The share of Al replaced by Ga is sought at which Al3InO6 (R3) has a band gap of 2.631 eV, within 0.080 eV, using calculations with PBEsol in the unnamed code. Calculations are available only at 0, 33.3, 66.7 and 100 %.

Starting at 0 %, the result is 3.654 eV.

The value from the first run, made at an extreme setting, exceeds the target. With the search thus confined to one side, 66.7 % follows and gives 2.636 eV. With this value inside the tolerance, no further runs are needed.